### Search over biaxial strain in the (100) plane for a given mean nearest-neighbour distance of Cu3Au7 (C2)

For Cu3Au7 (C2), the biaxial strain in the (100) plane is sought at which the mean nearest-neighbour distance equals 2.7632 Å within 0.0040 Å. The search uses PBE as implemented in VASP 6.6.1. It should be borne in mind that the workflow permits runs at -3, -1.5, 0, +1.5 and +3 % alone.

The first run, at 0 %, gives 2.7229 Å. It is known that stretching a crystal usually moves its atoms apart. With the present value too low, the search therefore moves to +3 %, which returns 2.7621 Å. This is within tolerance of the target, so the search ends here.